## Volume per atom as a selection criterion within crystals of four elements

The aim is to find, among 14 crystals of four elements, a crystal whose volume per atom is 14.3 Å³ to within 0.6 Å³. The volume per atom was computed with PBEsol in SIESTA, one candidate at a time.

Before the search, the mean atomic mass of each candidate was already available. It is listed below.

```
candidate             mean atomic mass (u)
AlIn5Sb4N2 (P3m1)                       93
In6BAs2P5 (I4mm)                        72
Ba2ZnWO6 (Fm-3m)                        62
AlInAsP (P3m1)                          62
Ta4Nb4PC7 (Imm2)                        76
Ga2CuAgSe4 (I-4)                        78
CdSnTeSe (P3m1)                        109
Sr2CdSi2O7 (P-42_1m)                    38
Mg4PbBi2P2 (P4/mmm)                     87
TaNbCN (R3m)                            75
Zr4HfC2O3 (R-3m)                        62
Li2NbAgO4 (P-6m2)                       35
ScAlCdAg (F-43m)                        73
La2HfPbO6 (P4/mmm)                      76
```

Earlier results for crystals of four elements show that those with a higher mean atomic mass mostly have a larger volume per atom. We use this to guide the choice of candidates. Starting with Li2NbAgO4, we obtain a volume per atom of 12.8 Å³. This is below the target, so we turned to Sr2CdSi2O7, whose mean atomic mass of 38 u is higher. Its result is 14.6 Å³. With this result, the crystal is identified after two runs.